The question is at which biaxial strain in the (100) plane the mean nearest-neighbour distance of ZrAs2 (Pnma) comes to 2.7813 Å, within 0.0030 Å. The runs use PBE in VASP 6.6.1. The choice of setting is limited to 0, +1.5, +3 and +4.5 %.

First run at 0 %. Result: 2.7418 Å.

Result so far: too low. From physics, stretching a crystal usually moves its atoms apart. The search therefore continues with +3 %, which gives 2.7793 Å.

This is close enough. The search stops.